Selecting a crystal from crystals that contain gallium by its Young's modulus

This part of the report searches 12 crystals that contain gallium for one with a Young's modulus of 124 GPa, within 7 GPa, and the Young's modulus of each candidate is calculated in turn with PBEsol in VASP. The following table summarises the volume per atom of each candidate as known from earlier calculations.

| candidate | structure | volume per atom (Å³) |
|---|---|---|
| Al2GaSbP2 | I-4m2 | 23.041 |
| YAl2GaN4 | Cm | 12.428 |
| Ga4As3P | Pmm2 | 21.984 |
| YGaN2 | R-3m | 11.804 |
| NbGaO4 | Cmmm | 10.889 |
| GaIn2As3 | I-4m2 | 26.338 |
| Ga2InAs3 | I-4m2 | 24.480 |
| Al2GaN3 | I4/mmm | 8.675 |
| AlGa2P3 | P3m1 | 20.230 |
| ZnGaAu | half-Heusler | 18.188 |
| Ga3As2P | P3m1 | 21.769 |
| Al2Ga3Sb4As | Cm | 27.596 |

Previous results for crystals that contain gallium reveal a tendency for a larger volume per atom to accompany a lower Young's modulus, and the candidates were chosen with this in mind.

The first candidate is Ga4As3P, whose Young's modulus comes out as 114 GPa.

Since the result is too low, I chose a crystal with a smaller volume per atom next, namely Ga3As2P (21.769 Å³), and it gives 115 GPa.

As this is too low, a crystal with a smaller volume per atom was needed, so AlGa2P3 (volume per atom of 20.230 Å³) came next and gave 126 GPa.

That is within the tolerance, which identifies this crystal as the one being searched for.